The aim is to identify the share of Ag replaced by Pt for which Ag (C2/m) exhibits a lattice parameter c of 2.9426 Å within 0.0010 Å. The calculations employ MACE-MPA-0 as implemented in MACE 0.3.16. Calculations could be carried out only at 0, 3.7, 6.25 and 12.5 %.

At 3.7 %, the first result is 2.9352 Å.

The result falls short of the target. As the direction of the dependence is not yet known, a further run at 6.25 % is performed, yielding 2.9307 Å.

Since the previous step led away from the target, the next calculation is placed on the other side, at 0 %, yielding 2.9427 Å.

This value lies within the tolerance, and the search therefore ends after three runs.